At which biaxial strain in the (0001) plane does the density of LiOsO3 (R-3c) reach 8.15 g/cm³, within 0.02 g/cm³? Calculations with PBEsol in Quantum ESPRESSO 7.5 can answer this. Runs were possible at a fixed set of settings only. These were -3, -1.5, 0, +1.5 and +3 %.

The first run is at 0 %. It gives 8.35 g/cm³.

The search tries +3 % next and gets 8.15 g/cm³. The reason for this choice is simple. The value was too high, and stretching a crystal usually lowers its density.

That is within the tolerance, and the search ends.